Which share of Na replaced by K gives Na3Sb (P6_3/mmc) the wanted density

The aim was to find the share of Na replaced by K at which the density of Na3Sb (P6_3/mmc) reached 2.77 g/cm³, within 0.02 g/cm³. Calculations with MS2 in VASP 6.6.1 were used. Runs were possible only at 0, 66.7, 83.3 and 100 %.

The first run, at 66.7 %, gave 2.38 g/cm³. The value was below the target. With a single run the direction was unknown, so a second run followed at 100 %, giving 2.31 g/cm³.

Since the last step had moved away from the target, 0 % was tried next, on the opposite side. It returned 2.78 g/cm³. That met the target of 2.77 g/cm³ within the tolerance, which closed the search. Interpolating between runs, exactly 2.77 g/cm³ would have been reached at about 1.7 %.